**Selecting a crystal by defect formation energy from among indium vacancies**

Which of the 11 indium vacancies has a defect formation energy of 8.77 eV, to within 0.30 eV? The defect formation energy is calculated for one candidate at a time with PBEsol in VASP. The candidates and their outward shift of the neighbours, as found in earlier calculations, are as follows.

| candidate | crystal structure | defect | mean outward shift of neighbours (Å) |
|---|---|---|---|
| GaInO3 | R3c | In vacancy, cell of 39 atoms | 0.140 |
| Sc3Al3GaIn4BN12 | P3 | In vacancy (site 3 of 4), cell of 23 atoms | 0.014 |
| GaInCu2O4 | P-3m1 | In vacancy, cell of 31 atoms | 0.121 |
| AlInAs2 | P-4m2 | In vacancy, −2.4% biaxial strain in the (001) plane, cell of 31 atoms | -0.383 |
| In4As3P | R3m | In vacancy (site 3 of 4), cell of 31 atoms | -0.231 |
| GaIn3N4 | P3m1 | In vacancy (site 1 of 6), cell of 47 atoms | 0.149 |
| GaIn3O6 | R3 | In vacancy (site 2 of 3), cell of 39 atoms | 0.168 |
| In3Sb2As | P3m1 | In vacancy (next to 1 As and 3 Sb), cell of 23 atoms | -0.463 |
| GaIn5As6 | Amm2 | In vacancy (next to 6 As, 1 Ga and 1 In), cell of 23 atoms | -0.214 |
| InAuSb2 | P3m1 | In vacancy, cell of 35 atoms | -0.723 |
| GaInSe2 | P4/mmm | In vacancy, cell of 31 atoms | 0.034 |

Earlier results for indium vacancies show that those with a larger outward shift of the neighbours mostly have a higher defect formation energy, and this guides the choice of the next candidate. For the first candidate, the In vacancy in AlInAs2, the result is 2.82 eV. As the value falls short of the target, a crystal with a larger outward shift of the neighbours is chosen next. This is the In vacancy in GaIn3O6, at 0.168 Å, and the result is 8.62 eV. With this result inside the tolerance, the crystal sought has been found.